The target is a work function of 4.9 eV ± 0.1 eV. Among 10 films with (111) faces, candidates are calculated one by one using PBEsol (VASP).

Previously calculated mean nearest-neighbour distances for all candidates are as follows.

| candidate | crystal structure | film | mean nearest-neighbour distance (Å) |
|---|---|---|---|
| FePt3(111) | Cu3Au type | 6.7 Å | 2.6794 |
| HfIr3(111) | Cu3Au type | 4.5 Å | 2.6593 |
| In4Au3Si2(111) | – | 11 Å, Si at the surface | 2.7877 |
| CoSi2(111) | – | 9 Å, Si at the surface | 2.2864 |
| Al2Cu(111) | antifluorite | 16.5 Å | 2.4682 |
| AgW3(111) | Cu3Au type | 9.2 Å | 2.7081 |
| TaRu3(111) | Cu3Au type | 6.7 Å | 2.6519 |
| In2Au(111) | – | 11 Å, In at the surface | 2.8273 |
| LiCd(111) | – | 8 Å, Cd at the surface | 2.7959 |
| LuPd3(111) | Cu3Au type | 6.9 Å | 2.8000 |

Previous results for films with (111) faces establish a tendency for the work function to be smaller where the mean nearest-neighbour distance is larger. The search makes use of this.

The search starts with AgW3(111): 5.2 eV. This is above the target, so the next candidate has a larger mean nearest-neighbour distance: In2Au(111), with a mean nearest-neighbour distance of 2.8273 Å. It gives 4.1 eV. From a linear fit to the last two results, the target corresponds to a mean nearest-neighbour distance near 2.7406 Å. In4Au3Si2(111), at 2.7877 Å, is calculated next: 4.8 eV. This crystal is therefore identified as the one sought, and no further candidates are examined.